Selection among crystals that contain tantalum by formation energy

This memo records a search among 11 crystals that contain tantalum for a formation energy of -1.2545 eV/atom within 0.1000 eV/atom, calculating one candidate at a time with PBE in the unnamed plane-wave code. Known mean nearest-neighbour distances of the candidates, from earlier calculations, are as follows.

| candidate | mean nearest-neighbour distance (Å) |
|---|---|
| LaTaP2I2 (R-3m) | 2.76 |
| Ta2Nb3N5 (P-6m2) | 2.23 |
| TaSbP4O10 (Pc) | 1.67 |
| Ta6CN5 (Amm2) | 2.09 |
| TaCo3Rh3W (P-4m2) | 2.61 |
| LaLuTa2S8 (Cm) | 2.45 |
| LuTaO4 (P1) | 1.97 |
| Ta2NbSbO10 (Amm2) | 1.88 |
| TiTaN2 (Imm2) | 2.17 |
| KLa2TaO6 (P4mm) | 2.20 |
| TiTaNi2Si4 (P2/m) | 2.44 |

For crystals that contain tantalum, earlier results show that those with a larger mean nearest-neighbour distance mostly have a higher formation energy. The next candidate is chosen on this basis. The search starts with TaCo3Rh3W, which gives -0.2781 eV/atom. The last value is too high. Moving to a smaller mean nearest-neighbour distance, the next candidate is Ta2Nb3N5, with 2.23 Å. It gives -1.1357 eV/atom. Joining the last two results by a straight line gives a mean nearest-neighbour distance of roughly 2.18 Å for the target. The closest candidate left is TiTaN2, with 2.17 Å. It gives -1.2487 eV/atom. The target of -1.2545 eV/atom is met by this crystal, and the search stops here.